To find which of 10 crystals that contain arsenic reaches a band gap of 1.3 eV, to within 0.1 eV, the candidates go through HSE06 calculations in VASP 6.6.1 one at a time. The structures themselves come from an earlier relaxation with PBE.

We already have the mean atomic mass of each crystal, as listed here.

| candidate | structure | mean atomic mass (u) |
|---|---|---|
| AlGaIn4As6 | C222 | 83.79 |
| K2CuAs | Cmcm | 54.17 |
| In3AsP2 | C222_1 | 80.22 |
| GaIn4AsP4 | Imm2 | 72.78 |
| Ca2Ag2SbAs | Pmm2 | 82.10 |
| Al4In2As5P | Cm | 61.93 |
| Ga3AlAs4 | P-43m | 66.98 |
| Ca2Hg2SbAs | P4mm | 113.00 |
| GaAs | Pa-3 | 72.32 |
| Y2Pt2SbAs | R3m | 127.44 |

A pattern from earlier results for crystals that contain arsenic helps here: those whose mean atomic mass is higher mostly have a band gap that is smaller. The search starts with GaAs, whose band gap turns out to be 0.0 eV. The value falls short, which calls for a lower mean atomic mass. Next comes K2CuAs, with 54.17 u, and it yields 1.7 eV. A linear estimate from the last two results points to a mean atomic mass near 58.44 u. The closest remaining candidate is Al4In2As5P, with 61.93 u, and its result is 1.9 eV. Contrary to the rule of thumb, Al4In2As5P lands further from the target, a sign that mean atomic mass alone does not decide the outcome. We go on. Since the result is too high, the search turns to Ga3AlAs4, whose mean atomic mass is higher at 66.98 u. Its result is 1.4 eV. The value lies within the tolerance, which makes this crystal the answer to the search.